This search looks for a maximum zone-centre phonon frequency without LO shift of 700.65 cm⁻¹, within 10.00 cm⁻¹, among 10 crystals of two elements, calculating one candidate at a time with PBE in VASP 6.6.1.

The table lists the known mean atomic mass of each candidate.

```
candidate            mean atomic mass (u)
NiSi (Pnma)                          43.4
LaSn3 (Cu3Au type)                  123.8
Si3C (R3m)                           24.1
PtSb2 (Pa-3)                        146.2
TaW6 (I4/mmm)                       183.4
TiAl (WC type)                       37.4
TiO (rock salt)                      31.9
Mn3Ga (Pm-3n)                        58.6
ZnAg3 (Cu3Au type)                   97.2
HfAl2 (cubic Laves)                  77.5
```

Within crystals of two elements, earlier results indicate that the maximum zone-centre phonon frequency without LO shift is mostly lower where the mean atomic mass is higher. This guides which candidate comes next.

The search starts with HfAl2, which gives 486.34 cm⁻¹. The value falls short of the target, which points to a lower mean atomic mass. Si3C, with 24.1 u, gives 700.70 cm⁻¹. This crystal fits the target, and no further candidates are needed.